The task is to find which of 9 crystals that contain indium has a minimum direct gap of 1.6 eV, within 0.1 eV. The minimum direct gap is calculated for one candidate at a time with PBE0@PBE in GPAW. A prior relaxation with PBE+D3(BJ) provided the crystal structures for these calculations. For all candidates, the mean atomic mass is known beforehand:

| candidate | mean atomic mass (u) |
|---|---|
| In4TeSe2S (Pm) | 97.11 |
| GaInSe2 (P-3m1) | 85.62 |
| GaIn3Se3S (Pm) | 85.39 |
| MgIn2Se4 (spinel) | 81.40 |
| InB3P2N2 (Imm2) | 29.65 |
| InSeBr (Pnma) | 91.23 |
| Ga3InS4 (P3m1) | 56.53 |
| Ga2InSe2S (Cm) | 74.04 |
| InSe (P-6m2) | 96.90 |

Among crystals that contain indium, a higher mean atomic mass mostly goes with a smaller minimum direct gap, according to earlier results. This guides the choice of candidates.

The search starts with InSeBr, which gives 2.6 eV.

Since the value is above the target, a crystal with a higher mean atomic mass is chosen next. This is In4TeSe2S, at 97.11 u, and it gives 1.6 eV.

With this value inside the tolerance, the crystal is the one sought, and the workflow finishes after two runs.